The task is to find, among 17 crystals that contain magnesium, one whose maximum zone-centre phonon frequency without LO shift equals 230.2 cm⁻¹ to within 8.0 cm⁻¹. Candidates are calculated one after another with PET-OMAD-S, using UPET 0.3.1. Each candidate's mean nearest-neighbour distance is known from earlier work of this kind and is shown in the following table.

<table>
<tr><th>candidate</th><th>structure</th><th>mean nearest-neighbour distance (Å)</th></tr>
<tr><td>MgScGe</td><td>P6_3/mmc</td><td>2.7632</td></tr>
<tr><td>MgCd2Te3</td><td>I-4m2</td><td>2.7995</td></tr>
<tr><td>SrMg2AlIn</td><td>I4mm</td><td>2.9161</td></tr>
<tr><td>LaMg</td><td>CsCl type</td><td>3.3919</td></tr>
<tr><td>Mg2TeS</td><td>P3m1</td><td>2.5333</td></tr>
<tr><td>Mg6Cd2SeS7</td><td>Cm</td><td>2.4633</td></tr>
<tr><td>MgW2</td><td>cubic Laves</td><td>2.8098</td></tr>
<tr><td>Mg3Hg4Se5S2</td><td>R3m</td><td>2.5628</td></tr>
<tr><td>MgAgP</td><td>half-Heusler</td><td>2.6171</td></tr>
<tr><td>Mg6TeSe5</td><td>R3</td><td>2.5878</td></tr>
<tr><td>MgHgTe2</td><td>I-42d</td><td>2.7953</td></tr>
<tr><td>SrMg2InSn</td><td>I4mm</td><td>2.9944</td></tr>
<tr><td>LaMg4Si3</td><td>P4/mmm</td><td>2.6927</td></tr>
<tr><td>MgCd2Te2S</td><td>I-4m2</td><td>2.6677</td></tr>
<tr><td>MgTlH3</td><td>cubic perovskite</td><td>2.1519</td></tr>
<tr><td>MgPb4TeSe4</td><td>R3m</td><td>2.9690</td></tr>
<tr><td>Mg2Zn2TeS3</td><td>P3m1</td><td>2.4204</td></tr>
</table>

Previous results for crystals that contain magnesium reveal that the mean nearest-neighbour distance and the maximum zone-centre phonon frequency without LO shift tend to move in opposite directions, those with a larger mean nearest-neighbour distance mostly having a lower maximum zone-centre phonon frequency without LO shift. This helps to narrow the search.

For LaMg, the first crystal examined, the result is 191.5 cm⁻¹.

With the value below the target, SrMg2InSn is chosen for its smaller mean nearest-neighbour distance of 2.9944 Å. Its result is 231.4 cm⁻¹.

With this value close to 230.2 cm⁻¹, the search has found its crystal after two runs.